Finding the crystal among crystals of the CsCl type with the wanted shear modulus

This search goes through 12 crystals of the CsCl type looking for a shear modulus of 50.44 GPa, within 2.00 GPa. We run PET-OMat-S in UPET 0.3.1 on one candidate at a time.

Earlier calculations already give the mean nearest-neighbour distance of each candidate, listed below.

```
candidate	mean nearest-neighbour distance (Å)
GdZn	3.13
InTe	3.35
LiAg	2.76
MnRu	2.59
AgPb	3.17
InRh	2.80
TiZn	2.72
LiMg	2.96
GaFe	2.51
MnW	2.60
CaHg	3.29
MnNi	2.52
```

For crystals of the CsCl type, past results suggest that a lower shear modulus usually comes with a larger mean nearest-neighbour distance. We pick candidates with that in mind.

We began with LiMg, whose shear modulus comes out at 15.68 GPa. Too low. Going to a smaller mean nearest-neighbour distance, we tried MnW (2.60 Å) and got 44.85 GPa. Drawing a straight line through the two latest results, the target should sit at a mean nearest-neighbour distance of roughly 2.53 Å. Among those left, MnNi is nearest at 2.52 Å. Its result is 49.12 GPa. With that, we have found the crystal we wanted, and no further candidates need checking.